Question: at which share of Sn replaced by Zr does the band gap of SnO2 (rutile) reach 4.5 eV, within 0.1 eV? Calculations with evGW0@r2SCAN in VASP 6.6.1 answer it. Relaxation of the structures was done earlier, with HSE06. Runs are available only at 0, 25, 50, 75 and 100 %.

Run 1 at 25 % gives 3.9 eV.

The value is below the target. With one run the direction is not known, so the second run is at 75 %. Result: 4.5 eV. This is within the tolerance. The search ends.